## Finding a suitable maximum gap near the Fermi level among sodium-doped crystals

The aim is to find, among 13 sodium-doped crystals, a crystal with a maximum gap near the Fermi level of 0.90 eV, allowing 0.10 eV. Calculations with PBEsol in the unnamed plane-wave code are done for one candidate after another. The distance to the site's neighbours of every candidate is already known from earlier calculations and is collected below.

```
candidate  crystal structure                      defect  mean distance to neighbours (Å)
LiZrAlPd               F-43m  Na-doped, cell of 32 atoms                           2.7892
LiO                 P6_3/mmc  Na-doped, cell of 72 atoms                           2.2408
Li7TaO6                   R3  Na-doped, cell of 28 atoms                           2.1927
Sc4C3                  I-43d  Na-doped, cell of 28 atoms                           2.4322
CdTe             zinc blende  Na-doped, cell of 32 atoms                           2.9446
Mg2PN3                Cmc2_1  Na-doped, cell of 48 atoms                           2.2749
K2NbSbO6                Pmm2  Na-doped, cell of 40 atoms                           2.7883
LaAlO3                  R-3c  Na-doped, cell of 40 atoms                           2.7263
MgO2                    Pa-3  Na-doped, cell of 48 atoms                           2.2637
CaO2                    C2/c  Na-doped, cell of 54 atoms                           2.4540
SrCaTi2O6              I-42m  Na-doped, cell of 40 atoms                           2.6599
K2PdCl4               P4/mmm  Na-doped, cell of 28 atoms                           3.0771
PbTe               rock salt  Na-doped, cell of 32 atoms                           3.2170
```

Within sodium-doped crystals, earlier results link a larger distance to the site's neighbours to a smaller maximum gap near the Fermi level in most cases, which offers a guide for the search. The search starts with Na-doped CaO2, whose maximum gap near the Fermi level is found to be 3.03 eV. Since the value is too high, we move to a crystal with a larger distance to the site's neighbours, namely Na-doped CdTe at 2.9446 Å. Its result is 0.77 eV. That falls short of the target, which points to a smaller distance to the site's neighbours. The next candidate is Na-doped LiZrAlPd (2.7892 Å), and it yields 0.84 eV. The search thus ends with this crystal, which matches the target of 0.90 eV within the tolerance. In total it took three runs.